### Which of the crystals of the NiAs type reaches the wanted lattice parameter a?

We search 10 crystals of the NiAs type for one with a lattice parameter a of 4.2152 Å, within 0.0400 Å, and calculate each candidate in turn with r2SCAN+rVV10 in VASP.

The following table gives the mean atomic mass, known in advance, for each candidate.

```
candidate  mean atomic mass (u)
PbS                       119.6
ScS                        38.5
SnSe                       98.8
HgTe                      164.1
MgTe                       76.0
ZrN                        52.6
NiS                        45.4
ScN                        29.5
CdS                        72.2
TaN                        97.5
```

We choose candidates using a trend from earlier results for crystals of the NiAs type: where the mean atomic mass is higher, the lattice parameter a is mostly larger.

We begin with NiS and obtain a lattice parameter a of 3.4025 Å. This is too low, so we move to a crystal with a higher mean atomic mass: PbS, with 119.6 u. It gives 4.0954 Å. Since the value is too low, we try HgTe, which has a higher mean atomic mass (164.1 u). It gives 4.2251 Å. That hits the target: HgTe gives 4.2251 Å, and the search ends after three runs.